The 16 crystals of space group P-6m2 considered here are calculated one at a time with PBE in Quantum ESPRESSO 7.5, until one gives a maximum zone-centre phonon frequency without LO shift of 140.1 cm⁻¹ within 30.0 cm⁻¹.

The following table gives the known mean atomic mass of every candidate.

```
candidate   mean atomic mass (u)
La2CdP2Te                     97
Sc2BeP2S                      32
La2ZnP2Te                     89
AlGaIn2O6                     42
CsBa2AsCl2                    92
YAlN2                         36
ZrHf3                        157
Sc2BeP2Te                     48
TiMoN2                        43
Sc2BeP2Se                     40
Mg2ZnO3                       27
CaAlSi                        32
ZrMoN2                        54
Y2MgTe4                      102
YBe2N2Cl                      28
AlGaIn2Se6                    80
```

Within crystals of space group P-6m2, earlier work shows that a lower maximum zone-centre phonon frequency without LO shift is mostly found together with a higher mean atomic mass, and candidates are chosen accordingly. The first candidate is Sc2BeP2Se, with a maximum zone-centre phonon frequency without LO shift of 898.4 cm⁻¹. The value lies above the target, so ZrHf3, whose mean atomic mass of 157 u is higher, is calculated next, giving 129.0 cm⁻¹. The result falls within the tolerance of the target, so this is the crystal being sought.